A target ionisation energy among films that contain indium

Which of 9 films that contain indium has an ionisation energy of 4.6 eV, within 0.1 eV? We calculate the ionisation energy for one candidate at a time, with PBEsol+D3(BJ) in SIESTA. The crystal structures come from an earlier relaxation with r2SCAN.

Earlier work gives us the band gap for all candidates. The table collects them.

| candidate | crystal structure | film | band gap (eV) |
|---|---|---|---|
| Ga2InSb3(100) | I-4m2 | 8.9 Å | 0.6 |
| AlIn2Sb3(100) | I-4m2 | 9.1 Å | 0.8 |
| In5Sb2P3(100) | Imm2 | 4.3 Å | 1.6 |
| InCdSbS(11-20) | R3m | 6.6 Å | 1.2 |
| Al2GaInSb2P2(010) | Cm | 6.2 Å | 0.6 |
| Al2InSb3(100) | Imm2 | 8.9 Å | 0.9 |
| AlIn2P2N(11-20) | P3m1 | 3.8 Å | 1.9 |
| GaInS3(11-20) | R3c | 12.7 Å | 1.4 |
| In5Sb2AsP2(11-20) | R3m | 8.7 Å | 1.0 |

We draw on earlier results for films that contain indium. In these, a larger band gap mostly means a higher ionisation energy. That steers the choice. Candidate one is InCdSbS(11-20). The calculation gives 5.1 eV. The result lies above the target. The next candidate needs a smaller band gap. We take Al2InSb3(100) (0.9 eV) and get 4.7 eV. This is within the tolerance of the target, and the search stops after two runs.